To find the strain along [0001] under uniaxial stress that brings the volume per atom of W4Se5S3 (P3m1) to 19.59 Å³ (within 0.02 Å³), a series of rev-vdW-DF2 calculations was run in VASP. Only the following settings can be checked: 0, +0.75, +1.5 and +2.25 %.

Starting at +0.75 % yields 19.72 Å³. Current result: too high. It is known that stretching a crystal usually gives it more volume. That points to 0 %, which gives 19.59 Å³. That is within tolerance of the target, so the search stops here.